Candidates among crystals of space group P4/nmm that contain oxygen for a specified band gap

Using PBEsol in GPAW 26.7.0, I calculate the band gap of one candidate at a time, looking among 8 crystals of space group P4/nmm that contain oxygen for a value of 3.26 eV within 0.10 eV. All calculations start from structures relaxed with PBE. Known values of the mean atomic mass for the candidates:

\begin{tabular}{lr}
\hline
candidate & mean atomic mass (u) \\
\hline
LiPd2AsO4 & 45 \\
WO3 & 58 \\
CuBiSeO & 92 \\
BaNaZrBiO6 & 56 \\
YClO & 47 \\
Zn3SiO5 & 34 \\
YZnAsO & 61 \\
LiPd2BiO4 & 62 \\
\hline
\end{tabular}

Within crystals of space group P4/nmm that contain oxygen, earlier results link a higher mean atomic mass to a smaller band gap in most cases. I let this steer the search.

1. The search begins with YClO, with a band gap of 5.10 eV.
2. Too high. I pick LiPd2BiO4, with a higher mean atomic mass of 62 u, and get 0.23 eV.
3. Fitting a straight line to the last two results gives a mean atomic mass of about 53 u. The nearest candidate left is BaNaZrBiO6, at 56 u, which gives 1.25 eV.

Search ended without a match. The results and the guiding rule point to a mean atomic mass between 47 u and 56 u, but none of the remaining candidates falls in that interval. Closest result: YClO, with 5.10 eV.